Calculations with PBEsol in GPAW were used to establish at which strain along [1-100] under uniaxial stress the mean nearest-neighbour distance of TiB2 (P6/mmm) comes to 1.917 Å, with a tolerance of 0.002 Å. Of all conceivable settings, runs are possible only at -2.4, -1.2, 0, +1.2 and +2.4 %.

Starting at 0 % gave 1.949 Å.

Because stretching a crystal usually moves its atoms apart, a result that is too high indicates on which side the next setting lies. -2.4 % was therefore run, giving 1.917 Å. The target of 1.917 Å is thereby met within the tolerance, and the search was stopped.